Target: an in-plane stress of -1.20 GPa for Al2GaIn3Sb6 (P-4m2), tolerance 0.20 GPa. Variable: biaxial strain in the (001) plane. Calculations: PBEsol in VASP 6.6.1. The set of permitted settings is -2, -1, +1 and +2 %. Runs outside this set are not possible.

The search starts at +2 %, which gives 1.28 GPa.
The current value is too high. Since more stretching needs more tensile stress, the next run uses +1 %. It gives 0.66 GPa.
The last two runs, joined by a straight line, give an estimate of about -2.0 %. The next run is at -2 %, the nearest setting available, and gives -1.47 GPa.
The target lies between the results at -2 % and +1 %, so the next run is at -1 %, between the two. It gives -0.71 GPa.
The results for the adjacent settings -2 % and -1 % enclose -1.20 GPa, yet each lies outside the tolerance. The closest result belongs to -2 % and amounts to -1.47 GPa. Joining the two results by a straight line gives an estimate of about -1.6 % for the target.

The following table records each run described above, in the order performed.

| strain (%) | in-plane stress (GPa) |
|---|---|
| 2 | 1.28 |
| 1 | 0.66 |
| -2 | -1.47 |
| -1 | -0.71 |